Goal: find the thickness of a film with (101) faces at which the electron affinity of BaSrH4 (P4/mmm) reaches 1.6 eV, within 0.1 eV. We run HSEsol calculations in VASP 6.6.1. Before these calculations, another method, PBE, relaxes the crystal structures. The setup allows runs at 3.5, 7.1, 10.6 and 14.1 Å and at no other settings.

The run at 7.1 Å gives 2.1 eV. Too high so far, and the direction is unclear from a single run. We add a run at 14.1 Å: 2.7 eV. The last change takes us further off. A run at 3.5 Å, on the other side, yields 1.6 eV. This meets the target of 1.6 eV, so no further runs are needed.